The task is to find the share of O replaced by Cl at which ZnO (zinc blende) has a maximum gap near the Fermi level of 0.58 eV, to within 0.05 eV. The calculations use PBE+D3(BJ) in SIESTA. We can only run the calculation at the following settings: 0, 6.25, 12.5 and 25 %.

We begin with 6.25 %, which gives 0.85 eV. Too high. With only one point we do not yet know which way to move, so we run at 12.5 % and get 0.73 eV. A linear estimate from the last two runs puts the target near 20.3 %. We run at 25 %, the closest available setting, and get 0.48 eV. The target of 0.58 eV falls between the results for 12.5 % and 25 %, but both miss it by more than the tolerance. Of the two, 25 % is closer, giving 0.48 eV. Interpolating linearly between them, we would reach 0.58 eV at about 20.0 %.